Finding the biaxial strain in the (0001) plane that gives Nb3WMo3 (R3m) a chosen volume per atom

At which biaxial strain in the (0001) plane does the volume per atom of Nb3WMo3 (R3m) reach 17.550 Å³, within 0.030 Å³? Calculations with r2SCAN in VASP answer this. Results can be obtained at 0, +1, +2 and +3 % only.

The first run is at +1 % and gives 17.331 Å³.
So far the value is too low. It is known that stretching a crystal usually gives it more volume. This points to +2 % as the next setting. The result is 17.532 Å³.
This is within the tolerance. The search ends.